### Screening crystals of space group P-62m for a given electronic permittivity

The task is to find, among 8 crystals of space group P-62m, one whose electronic permittivity is 2.49 to within 0.04. Each candidate is calculated in turn with PBEsol in the unnamed plane-wave code. For each candidate, the minimum direct gap is known from previous calculations. We list these values first.

```
candidate  minimum direct gap (eV)
Ca2H3NO6                      3.44
Ca6SeS5                       2.55
ThNa2F6                       6.73
CaF2                          7.00
Ca2PH3O6                      1.36
SrF2                          6.82
BaF2                          6.36
ThK2F6                        6.64
```

Among crystals of space group P-62m, a larger minimum direct gap has mostly gone with a lower electronic permittivity in earlier results. This tells us where to look first.

The first candidate is Ca6SeS5, and its electronic permittivity comes out as 5.24.

To bring the result down, we pick a crystal with a larger minimum direct gap, namely CaF2 at 7.00 eV. The calculation gives 2.51.

This crystal meets the target of 2.49 within the tolerance, so it is the one we were looking for. The search took two runs.